## Finding the biaxial strain in the (0001) plane that gives GaBSbAs (R3m) a chosen volume per atom

The aim is a volume per atom of 21.456 Å³ for GaBSbAs (R3m), within 0.040 Å³, and the setting to vary is the biaxial strain in the (0001) plane. Each run is a MACE-MPA-0 calculation in MACE. I can only run the calculation at 0, +0.8, +1.6 and +2.4 %, so I will restrict the search to these settings.

Starting at +2.4 %, I find 21.686 Å³. I have a value that is too high. Because stretching a crystal usually gives it more volume, the next setting to try is +0.8 %, and it yields 21.203 Å³. The linear estimate from the last two runs is about +1.64 %. The nearest setting I can use is +1.6 %, and there I obtain 21.441 Å³. That meets the target 21.456 Å³ within the tolerance, and I stop.